At which pressure does the lattice parameter a of K3Bi (Fm-3m) reach 8.451 Å, within 0.010 Å? Calculations with PBEsol in VASP 6.6.1 can answer this. Runs were possible at a fixed set of settings only. These were 0, 0.5, 1 and 1.5 GPa.

The search begins at 1 GPa, with a result of 8.363 Å.

It is known that pressure usually shortens the lattice parameters. With the value too low, the search turns to 0.5 GPa. The result there is 8.450 Å.

This is close enough to the target of 8.451 Å. The search stops after two runs.